This study searches among 11 crystals of space group Cm for one with an effective hole mass of 0.37 mₑ, to within 0.01 mₑ, calculating candidates one by one with optB88-vdW in SIESTA.

For each candidate, the band gap has been computed before. The following table lists these values.

| candidate | band gap (eV) |
|---|---|
| Ga3AlN4 | 2.2 |
| Al2TeSe | 1.1 |
| AlIn3N4 | 0.3 |
| B6AsP5 | 1.4 |
| ZnCd3S4 | 1.2 |
| Al6AsP5 | 1.6 |
| Al4PN3 | 0.4 |
| KPH2SO3 | 4.6 |
| Ga2TeSe | 0.4 |
| MnCdSeS | 0.5 |
| Mg6SbAs3 | 0.7 |

In earlier results for crystals of space group Cm, candidates with a larger band gap have mostly had a larger effective hole mass. This is used here to narrow the choice.

For Ga3AlN4, the first candidate, the result is 0.46 mₑ. The value is above the target. The next candidate therefore has a smaller band gap: Al6AsP5, at 1.6 eV, gives 0.37 mₑ. The result falls within the tolerance, so this crystal is the one sought, found after two runs.